This search determines the strain along [100] under uniaxial stress that brings the transverse strain of Y2Si2O7 (P2_1/m) to 0.34 % (tolerance 0.06 %). Each run is a PET-OMat-S calculation in UPET. Runs are available only at -2, -1, +1 and +2 %.

The search starts at +2 %, where the value is -0.59 %.

The last result is too low. Given that a crystal that is stretched in one direction usually shrinks across it, the search continues with -1 %. The result there is 0.33 %.

The search is complete after two runs, since this value is within the tolerance.